In this example, the thickness of a film with (100) faces is sought at which the work function of NiPdSiGe (Pmn2_1) reaches 4.511 eV, within 0.007 eV. The question is answered by calculations with PBE in VASP 6.6.1. For this question, the settings at which runs can be carried out are 5, 6.7, 8.4 and 10 Å, and no others.

At 10 Å, the first run gives 4.589 eV.

A value that is too high was found at the first setting, which lies at the edge of the available range. All remaining candidates are on one side of it. 6.7 Å is therefore chosen, and the result is 4.506 eV.

The result is close enough to the target, 4.511 eV, and no further runs are needed. In total, two runs were made.